## Screening crystals that contain zirconium for a target minimum direct gap

Using VASP 6.6.1 with r2SCANh, we calculate the minimum direct gap of 11 crystals that contain zirconium, one at a time, until one reaches 3.702 eV within 0.090 eV. The crystal structures were relaxed beforehand with PBEsol.

We list the known mean atomic mass for each candidate here.

```
candidate             structure  mean atomic mass (u)
ZrO2                   P4_2/nmc                  41.1
ZrNiSn             half-Heusler                  89.5
ZrHf2Pb3O9                 Amm2                  80.9
ZrHfO4                       Pc                  55.6
ZrTi2Pb3O9                   Pm                  63.5
Sr2ZrO4                  I4/mmm                  47.2
PbZrO3         cubic perovskite                  69.3
ZrHfTi2O8                  Imm2                  41.1
Zr3TiO8                    C222                  37.5
ZrSi2O6                      C2                  27.0
Ba4ZrTiSn2O12            I4/mmm                  55.9
```

Among crystals that contain zirconium, a higher mean atomic mass has mostly gone with a smaller minimum direct gap in earlier results. We use this to pick candidates. Our first calculation, for ZrSi2O6, yields 6.921 eV. The value is above the target. The next candidate should have a higher mean atomic mass. ZrTi2Pb3O9 has 63.5 u, and it gives 3.365 eV. The last two results point, on a straight line, to a mean atomic mass of about 60.0 u. The nearest remaining crystal is Ba4ZrTiSn2O12, with 55.9 u, giving 3.683 eV. The search ends here, since this crystal is the one that matches 3.702 eV.